We search for the biaxial strain in the (001) plane that brings the density of Ni3RuSi4 (Pm) to 6.45 g/cm³ within 0.01 g/cm³, using PBE in the unnamed code. Runs are available at -0.5, 0, +0.5 and +1 % and at no other setting.

Our first run uses 0 % and returns 6.41 g/cm³. It is known that stretching a crystal usually lowers its density. As the present result is too low, the search continues with -0.5 % and finds 6.45 g/cm³. The result lies within the tolerance, which ends the search after two runs.